## Which of the crystals that contain gallium reaches the wanted elastic constant C13?

Among 10 crystals that contain gallium, we look for an elastic constant C13 of 53.04 GPa, within 2.00 GPa. One candidate at a time, PET-OMAD-S calculations in UPET give the elastic constant C13.

Earlier calculations give the formation energy for every candidate, as the following table shows.

```
candidate	structure	formation energy (eV/atom)
GaAuBi2	P4/mmm	0.08
Al3GaIn4N8	P3m1	-0.54
Ga3In2P5	R3m	-0.29
YAl2Ga3N6	P3m1	-0.95
Ga7P3N4	R3m	-0.30
GaCuS2	I-42d	-0.62
Al2GaAs3	P3m1	-0.39
Ga3SbPN	P3m1	-0.03
Al5GaAs2N4	P3m1	-0.66
Ga2AsN	P-4m2	-0.17
```

We choose candidates using a trend from earlier results for crystals that contain gallium: where the formation energy is higher, the elastic constant C13 is mostly lower.

First comes Al5GaAs2N4, with a result of 83.10 GPa. We need a lower result, so we take Ga2AsN, with a higher formation energy of -0.17 eV/atom. The calculation gives 65.26 GPa. Too high, so we pick Ga3SbPN, with a higher formation energy of -0.03 eV/atom, and get 49.98 GPa. This search finds no match. Going by the results and the rule that guides the search, the wanted formation energy lies between -0.17 eV/atom and -0.03 eV/atom. None of the candidates we have not yet tried fall in that window. The best result remains Ga3SbPN's, at 49.98 GPa.